Biaxial strain in its plane as a handle on the ionisation energy of BiSbSe3 (single layer)

The question is at which biaxial strain in its plane the ionisation energy of BiSbSe3 (single layer) reaches 6.088 eV, within 0.005 eV. I answered it with HSEsol calculations in VASP. For the geometries, I used structures that had already been relaxed with PBE, a different method. The calculations can only be done at 0, +1, +2 and +3 %. Any answer has to come from that set.

The first setting tried is +2 %, which gives 6.152 eV. The value is above the target, but a single run doesn't show the direction. A second run at +3 % gives 6.182 eV. Going by a straight line through the previous two points, the target should be near -0.1 %. At 0 %, the nearest setting on offer, the result is 6.090 eV. This one is inside the tolerance, which ends the search.